Finding the thickness of a film with (11-20) faces at which Ca2PI (R-3m) has a given surface energy

Find the thickness of a film with (11-20) faces for which the surface energy of Ca2PI (R-3m) equals 0.773 J/m², within 0.005 J/m². The calculations use PET-MAD-S 1.6 and run in UPET 0.3.1. A calculation is possible at 4.3, 8.6, 12.9 and 17.2 Å, but at no other setting.

Start with 17.2 Å. The calculation returns 0.787 J/m². Since the first run sits at the end of the range and gives a value that is too high, only one direction is open. We try 12.9 Å. This gives 0.784 J/m². We moved in the right direction but fell short. We go on to 8.6 Å. The result is 0.771 J/m². This is within the tolerance, so the search ends.